I now ask what pressure brings the density of Mg2IBr3 (P3m1) to 4.43 g/cm³, allowing a tolerance of 0.02 g/cm³. To find out, I carried out a series of PBE+D3(BJ) calculations in GPAW 26.7.0. Calculations are available only at the following settings: 0, 1, 2 and 3 GPa.

I started the search at 0 GPa, where the value comes out as 4.08 g/cm³.

It is known that pressure raises the density. With the current value too low, this points me towards 2 GPa, where the result is 4.43 g/cm³.

This lies within the tolerance of the target, so I end the search here, after two runs.